### Strain along [111] under uniaxial stress and the uniaxial stress of Si7Ge (P-43m)

Calculations with PBE in VASP are used to identify the strain along [111] under uniaxial stress that brings the uniaxial stress of Si7Ge (P-43m) to 1.6 GPa, within 0.3 GPa. The set of permitted settings comprises -2, -1, +1 and +2 % and nothing beyond these.

The starting point is +2 %, which gives 3.3 GPa. It is known that more stretching needs more tensile stress. As the value at this stage is too high, the search proceeds to −1 %, which gives −1.7 GPa.

A straight line through the last two runs reaches the target at about +1.0 %. The nearest available setting is +1 %, which gives 1.7 GPa. This agrees with the target within the tolerance, so no further calculation is required.

The complete set of runs is given in the table below, in chronological order.

| strain (%) | uniaxial stress (GPa) |
|---|---|
| 2 | 3.3 |
| −1 | −1.7 |
| 1 | 1.7 |